We have 13 films with (11-20) faces and want the one whose ionisation energy is 5.1 eV, give or take 0.1 eV. Using RPBE in GPAW 26.7.0, we compute the ionisation energy candidate by candidate. The geometries come from an earlier relaxation with PBEsol.

For reference, these are the band gaps of the candidates from earlier calculations.

```
candidate,crystal structure,film,band gap (eV)
ZnHgS2(11-20),P3m1,7.9 Å,1.7
Sn2PbTe2Se(11-20),P3m1,8.8 Å,0.7
K4ZnAs2(11-20),R-3m,14.2 Å,0.5
TaSi3C4(11-20),P3m1,6.3 Å,0.5
GaInSbP(11-20),R3m,8.4 Å,0.9
ScAgS2(11-20),R3m,7.4 Å,1.7
GaAlN2(11-20),P3m1,7.9 Å,2.3
SiC2(11-20),P-3m1,4.4 Å,0.2
Al2Ga4SbAsP4(11-20),–,"8 Å, As at the surface",1.0
GaBP2(11-20),P3m1,3.5 Å,1.3
Ca2IN(11-20),R-3m,5.6 Å,0.6
B2SbAs(11-20),R3m,7.1 Å,0.4
Al5Ga3In2N10(11-20),–,"8 Å, In at the surface",1.4
```

The choice is guided by earlier results for films with (11-20) faces, in which those with a larger band gap mostly have a higher ionisation energy.

Our first calculation, for Sn2PbTe2Se(11-20), gives 4.4 eV. Too low, so we move to a larger band gap and try GaBP2(11-20) (1.3 eV), which gives 5.3 eV. The value is too high. Going to a smaller band gap, the next candidate is Al2Ga4SbAsP4(11-20) at 1.0 eV, giving 5.1 eV. Close enough to 5.1 eV. This crystal is the one we were after.